## Finding a target band gap among crystals that contain zirconium

We have 14 crystals that contain zirconium. We want one whose band gap is 4.139 eV, give or take 0.100 eV. The band gap comes from PBE calculations in VASP, one crystal after another.

Each candidate's mean nearest-neighbour distance has been calculated before. The values are listed below.

```
candidate   structure  mean nearest-neighbour distance (Å)
ZrNbC2         P4/mmm                                2.285
Zr2HfGeO8        P2/m                                2.021
ZrTi2GeO8         P-1                                1.952
ZrTiSi2O8          P3                                1.717
ZrRuPb2O6      P4/mmm                                2.184
ZrRuPb2O6        P4mm                                2.134
Zr3HfN4        I4/mmm                                2.274
Zr2NiPtSn2        R3m                                2.682
ZrHfGe2O8        C2/m                                1.961
ZrSi5N8           I-4                                1.768
BaZr2SnO6       I-42m                                2.237
Zr2NbGe6         C222                                2.736
ZrCdO3            R3c                                2.107
ZrTiW2Si4        Pmm2                                2.601
```

For crystals that contain zirconium, a larger mean nearest-neighbour distance mostly means a smaller band gap. We use this to choose the next candidate. The search begins with BaZr2SnO6, which gives 2.726 eV. This is too low. So the next crystal should have a smaller mean nearest-neighbour distance. We take ZrTi2GeO8, with mean nearest-neighbour distance 1.952 Å. It gives 1.431 eV. The result for ZrTi2GeO8 moved away from the target. This goes against the rule of thumb. So mean nearest-neighbour distance is not all that counts. The search goes on. Since the result is too low, we choose a crystal with a smaller mean nearest-neighbour distance. This is ZrTiSi2O8, at 1.717 Å. Its result is 4.118 eV. That matches the target. The search stops here.